To identify which of 11 crystals of space group Im-3m has a mean nearest-neighbour distance of 2.4486 Å within 0.0300 Å, we calculate the candidates one at a time with MACE-MPA-0 in MACE 0.3.16. We list the known mean atomic mass of all candidates below.

```
candidate,mean atomic mass (u)
V7Rh,57.4
MnGa4,66.8
Al7Ni3,36.5
Cs4GePb3Br12,109.2
Cs4SnPb3Br12,111.5
Al7Pd3,50.8
NbAu7,184.0
Al7Pt3,77.4
V7Pt,69.0
Mn3AlPt4,121.5
TaAu7,195.0
```

The choice follows a trend from earlier results for crystals of space group Im-3m: those with a higher mean atomic mass mostly show a larger mean nearest-neighbour distance. We start with Al7Pt3, whose mean nearest-neighbour distance comes out at 2.5602 Å. To bring the value down, we select V7Rh, whose mean atomic mass of 57.4 u is lower, and obtain 2.5953 Å. Contrary to the rule of thumb, V7Rh lands further from the target, which shows that mean atomic mass is not all that counts. The search goes on. Since the result is too high, the next candidate has a lower mean atomic mass. For Al7Ni3 (36.5 u), we obtain 2.4542 Å. This crystal is the one sought, and the search ends.